**Strain along [11-20] under uniaxial stress required for a given volume per atom in ReWMo2S8 (P-6m2)**

The search determines the strain along [11-20] under uniaxial stress at which the volume per atom of ReWMo2S8 (P-6m2) reaches 17.36 Å³ to within 0.02 Å³, using PBE+D3(BJ) calculations in GPAW. Values exist only at 0, +1, +2 and +3 %, with no intermediate settings.

At 0 % the result is 17.16 Å³. With the current value too low, the search moves to +2 %, because stretching a crystal usually gives it more volume. This setting gives 17.37 Å³. As this lies within the tolerance, no further runs are needed. The search took two runs. Interpolation between the runs places the exact value of 17.36 Å³ at about +1.90 %.